Which of 13 crystals that contain oxygen has a density of 5.1 g/cm³, within 0.2 g/cm³? To answer this, the density is computed with PET-OMat-S, using UPET, for one candidate at a time. Before the search, the mean atomic mass of all candidates is known. The values are given below.

```
candidate  structure  mean atomic mass (u)
CdCuO2        P4/mmm                 51.99
HfTiO4            Cm                 48.39
Na2GeO3       Cmc2_1                 27.77
SiCO4           P6_3                 17.35
NbVMoO6           Cm                 37.31
SrRuO3          Imma                 47.34
LaNbSi2O8      I-4m2                 34.66
Ba2ZnWO6       Fm-3m                 61.99
Hf2SiGeO8         Pm                 48.81
ZrHf2SiO8         Pm                 50.36
Ca2TiMoO6       I4/m                 32.00
CrCuSn2O6         R3                 44.90
MgAlPO5       P2_1/c                 20.28
```

Among crystals that contain oxygen, a higher mean atomic mass has mostly gone with a higher density in earlier results, and the search makes use of this.

The first calculation is made for CrCuSn2O6 and yields 6.3 g/cm³. Since the result is above the target, a crystal with a lower mean atomic mass is chosen next. This is NbVMoO6, whose mean atomic mass is 37.31 u, and its result is 5.0 g/cm³. Since this result is within the tolerance of the target value, the search among the candidates is complete.